I want to know at which biaxial strain in the (0001) plane the mean nearest-neighbour distance of Mg4Te3Se (P3m1) comes to 2.735 Å, within 0.001 Å. To find out, I run vdW-DF-cx calculations in SIESTA. I can only run the calculation at the following settings: -0.75, 0, +0.75 and +1.5 %.

The first run, at 0 %, gives 2.721 Å. My result is too low at this point. Since stretching a crystal usually moves its atoms apart, the next setting should be +1.5 %. It gives 2.735 Å. This is within the tolerance, so the search ends here.